The question is which strain along [0001] under uniaxial stress brings the volume per atom of ZnCd3Te2Se2 (P3m1) to 30.97 Å³, within 0.03 Å³. Calculations with PBE in VASP answer it. The set of possible settings is limited to -4.5, -3, -1.5 and 0 %.

The first run, at 0 %, gives 31.38 Å³.

The value so far is too high. It is known that stretching a crystal usually gives it more volume. This points to −3 %. The run there gave 31.04 Å³.

The direction was right, the step too short. So the search continues to −4.5 %. The result is 30.88 Å³.

The search finds no suitable setting. −4.5 % and −3 % are adjacent, and 30.97 Å³ lies between their results. Both miss the tolerance. The best of the two is −3 %, at 31.04 Å³. A linear estimate places the target at about −3.7 %.

The runs are collected below. They are listed in the order they were carried out.

```
strain (%)  volume per atom (Å³)
0                          31.38
−3                         31.04
−4.5                       30.88
```